I looked for the share of Pd replaced by Pt at which Pd2SiGe (Pmn2_1) has a density of 9.5 g/cm³, allowing 0.2 g/cm³ either way, using MACE-MPA-0 in MACE. Runs are possible only at the following settings: 0, 25, 50, 75 and 100 %.

A first run at 100 % gave a value of 12.8 g/cm³.

With the extreme setting of the first run giving too high a result, every remaining candidate lay on a single side of it. Of these, 75 % was tried next, and the calculation returned 11.7 g/cm³.

A linear estimate from the last two runs places the target at about 25 %. I ran the nearest available setting, 25 %, and obtained 9.5 g/cm³.

At 25 % the value of 9.5 g/cm³ meets the target of 9.5 g/cm³, and the search was complete after three runs.